## Dependence of the minimum direct gap of SiGeSn2O8 (Cmmm) on strain along [001] under uniaxial stress

This section determines the strain along [001] under uniaxial stress at which the minimum direct gap of SiGeSn2O8 (Cmmm) reaches 1.22 eV, within 0.01 eV, using WC calculations in Quantum ESPRESSO. A relaxation with PBEsol preceded these calculations and supplied the crystal structures. Calculations are available only at the settings -2.4, -1.2, 0, +1.2 and +2.4 %.

At 0 %, the initial run gives 1.36 eV. The value is above the target, but one result cannot show how the setting should change. A second run at +1.2 % gives 1.29 eV.

A linear estimate from the last two results places the target near +2.4 %. The closest setting available, +2.4 %, yields 1.22 eV. With the result inside the tolerance, the search is complete after three runs.

All runs described above appear in the table below, in the order of their execution.

\begin{tabular}{lr}
\hline
strain (\%) & minimum direct gap (eV) \\
\hline
0 & 1.36 \\
1.2 & 1.29 \\
2.4 & 1.22 \\
\hline
\end{tabular}